The question is at which strain along [1-100] under uniaxial stress the mean nearest-neighbour distance of Ba2TiNbS6 (P-3m1) reaches 2.6154 Å, within 0.0008 Å. I answered it with PBEsol calculations in VASP. Keep in mind that runs are only possible at -2.4, -1.6, -0.8 and 0 %, so the answer has to be one of those settings.

The first run, at 0 %, gives 2.6209 Å. The value so far is too high. Since stretching a crystal usually moves its atoms apart, the next setting to try is -0.8 %, which gave 2.6154 Å. Good enough, as it's inside the tolerance, and the search ends there.